**Tuning the change in volume per atom of Cs3Sb (Fm-3m) by pressure**

At which pressure does the change in volume per atom of Cs3Sb (Fm-3m) reach -12.112 %, within 0.400 %? PET-OMAD-S calculations in UPET 0.3.1 answer this. The entries for this crystal cover 0.5, 1, 1.5 and 2 GPa and no other settings.

First run: 1.5 GPa, giving -9.721 %. The value lies above the target, and a probe at 0.5 GPa follows to find the direction. It returns -3.609 %. By linear estimate from the last two runs, the target lies near 1.89 GPa. The run at 2 GPa, the closest setting available, gives -12.045 %. This satisfies the tolerance. No more settings are tried.